# Adjusting pressure to reach a target density for GeC (P6_3/mmc)

Calculations with r2SCAN+D3(BJ) in GPAW are used to find the pressure that gives GeC (P6_3/mmc) a density of 4.379 g/cm³, with a tolerance of 0.020 g/cm³. Runs are available at 0, 0.5, 1, 1.5 and 2 GPa and at no intermediate or further settings.

Starting at 0 GPa, the calculated value is 4.342 g/cm³. The result so far is too low. Since pressure raises the density, the next run used 1 GPa, which gave 4.484 g/cm³. With the target between the results at 0 GPa and 1 GPa, a run at 0.5 GPa is made next and gives 4.418 g/cm³. Neither 0 GPa nor 0.5 GPa gives a result within the tolerance, although 4.379 g/cm³ lies between the two, and no setting lies between them. Of the two, 0 GPa is closer, with 4.342 g/cm³. A linear estimate puts the target at about 0.24 GPa.

All runs described above are summarised in the following table in chronological order.

| pressure (GPa) | density (g/cm³) |
|---|---|
| 0 | 4.342 |
| 1 | 4.484 |
| 0.5 | 4.418 |